# Target band gap within crystals of four elements

This entry searches 13 crystals of four elements for a band gap of 5.4 eV. A deviation of 0.2 eV is accepted. Each candidate is calculated in turn with HSE06 in VASP. The structures used here come from an earlier relaxation with r2SCAN. For each candidate, the mean atomic mass is known in advance:

```
candidate            mean atomic mass (u)
Ba2ZrTiSe6 (Fm-3m)                     89
Cs2AuSbCl6 (Fm-3m)                     80
BaSr2Zr3O9 (P4/mmm)                    49
Zn5HgSe2S4 (P3m1)                      68
Cu2HgGeTe4 (I-42m)                    114
HfTi2Pb3O9 (Pm)                        69
Al2GaAs2P (I-4m2)                      51
MgHg3SeS3 (Pm)                        100
In6Sb2AsP3 (P3m1)                      92
CuCSN (P6_3mc)                         30
Sr3VPO8 (R3m)                          36
Li4SiGeS6 (P1)                         27
AlGaIn2N4 (I-4)                        48
```

Among crystals of four elements, a higher mean atomic mass mostly goes with a smaller band gap. This rule comes from earlier results. It is used to pick the next candidate.

1. Candidate one is BaSr2Zr3O9. The calculated value is 4.8 eV.
2. The result falls short. Next comes Sr3VPO8, with a lower mean atomic mass of 36 u. The calculation gives 5.4 eV.

This is the crystal sought. The search stops after two runs.